Among 17 crystals of space group Aem2, we look for a bulk modulus of 75.8 GPa within 1.0 GPa. Candidates are run one after another with PET-MAD-S 1.6 in UPET. The table below lists the mean nearest-neighbour distance for each candidate, as known from earlier calculations.

```
candidate,mean nearest-neighbour distance (Å)
CaZnSnSe4,2.5462
CuAg2AsSe4,2.4203
ZnCu2GeS4,2.2633
ZnCu2GeSe4,2.4039
MgZnCdHgTe4,2.7155
Al3In3Sb2AsP3,2.5013
Cu2HgGeTe4,2.5936
Hf3TaSiC,2.5158
ZnBeGeSnP4,2.3009
CdCu2SiTe4,2.5728
GaCuTeS,2.3910
AlIn3SbP3,2.4822
CdCu2SnTe4,2.6216
Mg2AlAgS4,2.3335
MgIn2SnAs4,2.6139
AlGaAg2S4,2.3015
CdCu2GeS4,2.2954
```

For crystals of space group Aem2, earlier results mostly pair a larger mean nearest-neighbour distance with a lower bulk modulus. Candidates are picked with this in mind.

1. First up is Al3In3Sb2AsP3: 59.2 GPa.
2. With the result too low, we turn to CuAg2AsSe4, which has a smaller mean nearest-neighbour distance (2.4203 Å). Result: 46.5 GPa.
3. The result of CuAg2AsSe4 moved away from the target, against the rule of thumb, so mean nearest-neighbour distance is not all that counts. The search continues. Since the result falls short, the next pick has a smaller mean nearest-neighbour distance: ZnCu2GeS4 at 2.2633 Å, yielding 75.5 GPa.

With this result, the crystal that was looked for is found after three runs.